I wanted to find the thickness of a film with (100) faces at which InHO2 (Pmn2_1) had an electron affinity of 4.922 eV, to within 0.010 eV, and ran HSE06@PBE calculations in GPAW to find it. All structures had been relaxed with PBE first, and the calculations here were done on those. Only the settings 6.7, 10, 13.3 and 16.7 Å were available for runs, so I could not check anything in between.

Starting at 13.3 Å, I got 4.704 eV.

Too low, and one point was not enough to know the direction. A second run at 16.7 Å gave 4.669 eV.

Wrong direction. The next run, at 6.7 Å on the other side, gave 4.924 eV.

That was within the tolerance of the target, so the search stopped there.

The table below lists every run from above, in the order it was made.

| thickness (Å) | electron affinity (eV) |
|---|---|
| 13.3 | 4.704 |
| 16.7 | 4.669 |
| 6.7 | 4.924 |